Calculations with PBEsol in Quantum ESPRESSO were performed for one candidate at a time, to identify which of 10 crystals of four elements has a minimum direct gap of 5.56 eV within 0.09 eV.

Each candidate is listed below with its mean atomic mass, which was available before the search.

| candidate | structure | mean atomic mass (u) |
|---|---|---|
| Ta2GeSnO8 | P-4m2 | 56.8 |
| ZnIn4P4S | R3m | 68.1 |
| YNbGe2O8 | I-4 | 37.9 |
| Al2GaInN4 | Amm2 | 36.8 |
| ZrTiN2O | Cm | 36.6 |
| Zr2GaTlO6 | Amm2 | 55.3 |
| LiTa2AuO6 | R3 | 66.2 |
| Sc2AlGaN4 | R3m | 30.3 |
| GaH3NF3 | Aem2 | 18.0 |
| Zn4TeSe2S | Pmm2 | 72.4 |

Earlier results for crystals of four elements show that those with a higher mean atomic mass mostly have a smaller minimum direct gap. This trend guided the choice of candidates. First, ZrTiN2O was calculated. The result is 1.48 eV. This is below the target, so a crystal with a lower mean atomic mass was chosen next: GaH3NF3, whose mean atomic mass is 18.0 u. It gives 5.55 eV. This crystal is the one sought, and the search ends after two runs.